We want to know at which pressure the mean nearest-neighbour distance of CuPd2Sn (P4/mmm) reaches 2.794 Å, within 0.002 Å. We answer this with SevenNet-l3i5 calculations in SevenNet. Runs are available at 0, 2, 4 and 6 GPa and at no other settings.

The search opens with a run at 2 GPa, which gives 2.780 Å. The value obtained so far is too low. Since pressure usually brings the atoms closer together, the next run uses 0 GPa, which gives 2.793 Å. With this result inside the tolerance, we stop after two runs.